### A target minimum direct gap sought across crystals of space group R-3m that contain sulfur

The question considered is which of 8 crystals of space group R-3m that contain sulfur reaches a minimum direct gap of 0.94 eV, with a tolerance of 0.08 eV. The minimum direct gap is computed candidate by candidate, with LDA in GPAW. All calculations start from structures previously relaxed with r2SCAN.

The mean atomic mass, known for all candidates, is given in the table below.

<table>
<tr><th>candidate</th><th>mean atomic mass (u)</th></tr>
<tr><td>Mg2SeS</td><td>40</td></tr>
<tr><td>CuBiS2</td><td>84</td></tr>
<tr><td>Pb2SeS</td><td>131</td></tr>
<tr><td>Sn2SeS3</td><td>69</td></tr>
<tr><td>Ba2SeS</td><td>96</td></tr>
<tr><td>Mg2TeS</td><td>52</td></tr>
<tr><td>Ca2SeS</td><td>48</td></tr>
<tr><td>Sr2SeS</td><td>72</td></tr>
</table>

The choice of candidate is guided by earlier results for crystals of space group R-3m that contain sulfur: where the mean atomic mass is higher, the minimum direct gap is mostly smaller.

Calculated first, Mg2SeS has a minimum direct gap of 2.51 eV. To bring the result down, a crystal with a higher mean atomic mass is chosen, namely CuBiS2 at 84 u, and it yields 0.91 eV. The search therefore ends with this crystal, having required two runs in total.